**Candidates among crystals of three elements for a specified volume per atom**

I search 11 crystals of three elements for a volume per atom of 11.278 Å³ ± 0.900 Å³, calculating one candidate after another with PBE in VASP.

Known values of the mean atomic mass for the candidates:

| candidate | structure | mean atomic mass (u) |
|---|---|---|
| Mn2PI | P-6m2 | 66.94 |
| Hg2TeSe | P3m1 | 151.94 |
| LiAlO2 | R3m | 16.48 |
| Hf2Si3C5 | R3m | 50.13 |
| Pr2Cr17B3 | R-3m | 54.46 |
| GaInTe3 | P6_3/mmc | 113.47 |
| LiTaO3 | C2/c | 47.18 |
| Cs2CdCl4 | I4/mmm | 74.29 |
| Zr7C3N4 | C2/m | 52.19 |
| Zr3Ge3N8 | C2 | 43.12 |
| Rb4In2Ni7 | R-3m | 75.57 |

Among crystals of three elements, a higher mean atomic mass has mostly gone with a larger volume per atom in earlier results. This guides which candidate I try next.

1. My first run is for Mn2PI. The volume per atom is 20.032 Å³.
2. Too high. I pick Zr3Ge3N8, with a lower mean atomic mass of 43.12 u, and get 13.081 Å³.
3. The result is above the target. Next is LiAlO2, whose mean atomic mass is lower at 16.48 u. It gives 9.022 Å³.

Search ended without a match. The results and the guiding rule point to a mean atomic mass between 16.48 u and 43.12 u, but none of the remaining candidates falls in that interval. Closest result: Zr3Ge3N8, with 13.081 Å³.